The aim here is to find the biaxial strain in the (001) plane at which HfO2 (P2_1/c) attains a band gap of 3.91 eV, to within 0.01 eV. The answer comes from calculations with PBEsol, run in VASP. Within this study, a crystal can be computed at -2.4, -1.2, 0, +1.2 and +2.4 % only.

At 0 %, the starting point, the calculation returns 3.96 eV. The value exceeds the target. Since one point alone gives no direction, a further run follows at +2.4 %, yielding 3.91 eV. This meets the target within the tolerance, and two runs were needed in all.